The question is which of 10 crystals of space group R3m has a minimum direct gap of 0.47 eV, within 0.06 eV. The minimum direct gap is calculated with MS2 in GPAW, one candidate at a time. The crystal structures used in these calculations had previously been relaxed with PBEsol. The following table lists the candidates with their previously known mean atomic masses.

| candidate | mean atomic mass (u) |
|---|---|
| In2AsP | 84 |
| GaAlP2 | 40 |
| Hf2NiPtSn2 | 141 |
| Si3Ge | 39 |
| GaBP2 | 36 |
| CdPbSeS | 108 |
| AlInAs2 | 73 |
| AlGaSbP | 62 |
| K4ZnAsP | 47 |
| GaInSbP | 84 |

Among crystals of space group R3m, a higher mean atomic mass has in earlier results mostly gone with a smaller minimum direct gap, which served as a guide in choosing the next candidate. A calculation for K4ZnAsP, the first candidate, yields 1.32 eV. Since the value exceeds the target, the next candidate is In2AsP, whose mean atomic mass is higher at 84 u. Its result is 0.44 eV. This crystal is therefore the one that was sought, and the search ended there.